Which of 12 crystals that contain niobium has a longitudinal speed of sound of 6.826 km/s, within 0.100 km/s? The longitudinal speed of sound is calculated for one candidate at a time, with PET-OMat-S in UPET. The mean atomic mass of each candidate is already known. It is listed below.

```
candidate,structure,mean atomic mass (u)
TaNbP2,P-6m2,83.95
Nb2AlN,P6_3/mmc,56.70
TaNbVC3,P3m1,60.14
TiNb2N3,P-3m1,45.95
NbPtSi2,P4/mmm,86.04
Zr2NbCN2,P-3m1,52.56
NbMnSb2,P-3m1,97.84
Nb2Cr2C3,I4/mmm,46.55
Ti2TaNbSi8,Pmm2,49.52
NbMoN,P4/nmm,67.62
HfTaNb2N4,Pmm2,75.16
TiNbRuN3,P3m1,47.31
```

The search was guided by earlier results for crystals that contain niobium. In these, the longitudinal speed of sound is mostly lower where the mean atomic mass is higher.

The search begins with TiNb2N3, which gives 7.498 km/s.

The result is too high. The next crystal, TaNbVC3, has a higher mean atomic mass of 60.14 u. It yields 7.527 km/s.

The value for TaNbVC3 moved away from the target, against expectation. The mean atomic mass is therefore not the whole story. The search goes on. Being above the target, the result points toward a higher mean atomic mass, so we calculate HfTaNb2N4 (75.16 u) and find 6.848 km/s.

This crystal is therefore the one sought.